## MgO (rock salt): setting the volume per atom by pressure

The goal is the pressure at which MgO (rock salt) has a volume per atom of 9.149 Å³, to within 0.010 Å³. Runs use r2SCAN in VASP 6.6.1. Runs are only possible at the settings 0, 1.5, 3, 4.5 and 6 GPa.

We start at 0 GPa and obtain 9.227 Å³.

The current result is too high, and pressure lowers the volume per atom. The search therefore moves to 1.5 GPa and obtains 9.152 Å³. This is within the tolerance, so the search ends.